Calculations with PBE in the unnamed plane-wave code serve to find the strain along [110] under uniaxial stress at which the volume per atom of LaAlO3 (cubic perovskite) equals 11.206 Å³ within 0.010 Å³. Calculations are available only at -2, -1, 0, +1 and +2 %.

The initial run at -1 % yields 11.020 Å³. The result is too low, and because stretching a crystal usually gives it more volume, the search moves to 0 %, where the value is 11.083 Å³. By a linear estimate from the last two runs, the target lies at about +2.0 %. The nearest setting, +2 %, yields 11.211 Å³. The result meets the target of 11.206 Å³ within the tolerance, so the search stops here.